This section determines the biaxial strain in the (001) plane at which the minimum direct gap of GaP (zinc blende) reaches 1.856 eV, within 0.010 eV. The question is answered by calculations with PBEsol in VASP 6.6.1. Only the settings -0.75, 0, +0.75 and +1.5 % are accessible to calculation.

An initial calculation at +0.75 % yields 1.699 eV. This value is too low, and a single run does not indicate in which direction to proceed. A second run is therefore made at +1.5 %, giving 1.580 eV. A linear estimate based on the last two results places the target near -0.24 %. The run is therefore made at 0 %, the closest available setting, and yields 1.820 eV. Since the previous change was in the right direction but too small, the setting is advanced to -0.75 %, where the result is 1.860 eV. This agrees with the target within the tolerance, so no further calculation is required. Interpolation between the runs places the exact value of 1.856 eV at about -0.675 %.